The question is at which share of Ba replaced by Pb the mean nearest-neighbour distance of BaSe (rock salt) reaches 3.2288 Å, to within 0.0100 Å. Calculations with VASP 6.6.1 at the PBEsol level are used to answer it. Calculations are, however, available only at 0, 25, 50, 75 and 100 %, so the answer must be drawn from these settings alone.

Starting at 75 %, one obtains 3.1139 Å. The value falls short of the target. Since one run alone does not reveal the direction of change, a further calculation is performed at 100 %, yielding 3.0529 Å. Taking the last two results to lie on a straight line gives an estimate of about 28 %, and the run is made at the nearest available setting, 25 %. It gives 3.2251 Å. This agrees with the target of 3.2288 Å to within the tolerance, and the search ends after three runs.